### Pressure as a means of setting the density of LaScAl2O6 (P4/mmm)

Using VASP with r2SCAN, we determine the pressure at which the density of LaScAl2O6 (P4/mmm) comes to 5.620 g/cm³, allowing a tolerance of 0.010 g/cm³. Runs are limited to 0, 3, 6 and 9 GPa, and no intermediate settings are available.

The initial calculation at 3 GPa yields 5.546 g/cm³. Physically, pressure raises the density. As the value so far is too low, the next run was made with 9 GPa, which yields 5.685 g/cm³. A straight line through the last two runs reaches the target at about 6.2 GPa. The nearest available setting is 6 GPa, which gives 5.617 g/cm³. The target value is thus reached within the tolerance, and the search ends at this point.